What we want is the share of Se replaced by Te at which MgZnSe2 (P3m1) has a lattice parameter b of 4.187 Å, give or take 0.030 Å. To find it, we run PET-OMat-S+D3(BJ) calculations in UPET 0.3.1. Our options for the calculation are 0, 12.5, 62.5, 87.5 and 100 %. Any answer has to be one of these.

Our first run is at 100 %, and it returns 4.401 Å.

Look at where we started: an end of the range, and the value was already too high. Only one direction is left, so we go to 62.5 %, which gives 4.285 Å.

If the change were linear, the target would be at about 31 %. Nearest to that is 12.5 %, and the run there gives 4.124 Å.

So the search ends without a hit. 12.5 % and 62.5 % are neighbours, and 4.187 Å falls between their results, but neither is within the tolerance. The closer one is 12.5 %, at 4.124 Å. A straight line between the two reaches 4.187 Å at about 32 %.